To find a crystal with an effective electron mass of 0.83 mₑ, within 0.03 mₑ, among 11 crystals of four elements, the candidates are calculated successively with r2SCAN+D3(BJ) in GPAW. Relaxation of the crystal structures was carried out in advance with PBE+D3(BJ). The candidates, together with their minimum direct gaps from earlier calculations, are listed below.

```
candidate    structure  minimum direct gap (eV)
BiSbTeSe2          R3m                      0.6
K2CaH2Cl2       P4/mmm                      4.0
Cs2CaH2Cl2      P4/mmm                      4.4
ZnPbNCl           P3m1                      2.1
Rb2CaH2Cl2      P4/mmm                      4.2
LiBiNF             R3m                      2.0
Na2CaH2Cl2      P4/mmm                      3.2
Al4Te2SeS         P3m1                      1.7
Ga6In2Se5S3       P3m1                      1.2
CuAuO4F2            C2                      1.0
AlAgPCl            R3m                      0.9
```

The choice is guided by a trend in earlier results for crystals of four elements: those with a larger minimum direct gap mostly show a larger effective electron mass. The first candidate is Na2CaH2Cl2, for which the effective electron mass comes out as 0.63 mₑ. Since the value falls short of the target, the next candidate should have a larger minimum direct gap. The choice falls on K2CaH2Cl2 (4.0 eV), which gives 0.83 mₑ. The result matches the target of 0.83 mₑ, so this crystal is the one sought.